# Adjusting the strain along [100] under uniaxial stress to reach a target density in VSiGe (Fdd2)

I looked for the strain along [100] under uniaxial stress at which VSiGe (Fdd2) has a density of 6.150 g/cm³, allowing 0.004 g/cm³ either way, using r2SCAN in GPAW. Please keep in mind that the runs are restricted to -0.75, 0, +0.75 and +1.5 %.

The first run, at 0 %, gave 6.179 g/cm³.

With the result too high, I relied on the fact that stretching a crystal usually lowers its density. That points towards +0.75 %, which gave 6.150 g/cm³.

As this is within the tolerance, no further runs were needed. The search took two runs in total.